We need the shear strain between [110] and [001] that brings the minimum optical phonon frequency of BaSnO3 (cubic perovskite) to 110.0 cm⁻¹, within 0.8 cm⁻¹. Runs are made with HSE06 in the unnamed plane-wave code. The calculations cover 0, +1.5, +3 and +4.5 %. No other settings are available.

We begin at 0 % and get 126.1 cm⁻¹. Run one was made at an extreme setting and came out too high. That leaves settings on one side only. +1.5 % is next, with a result of 120.8 cm⁻¹. The last two points, joined by a straight line, hit the target near +4.6 %. Next run: +4.5 %. Result: 109.9 cm⁻¹. The target was 110.0 cm⁻¹. This result is within the tolerance, so the search stops.